The aim is a volume per atom of 29.039 Å³ for ZnTe (zinc blende), within 0.300 Å³, and the setting to vary is the share of Zn replaced by Cd. Each run is a PBEsol calculation in GPAW. I can only run the calculation at 0, 25, 50, 75 and 100 %, so I will restrict the search to these settings.

I begin at 75 %, which gives 32.253 Å³. Too high, then. I do not yet know which way to move, so I try 50 %, which gives 30.705 Å³. From a straight line through the two latest points I estimate about 23 %. So I run at 25 %, the nearest setting available, and find 29.237 Å³. This is close enough to the target of 29.039 Å³, and the search ends after three runs.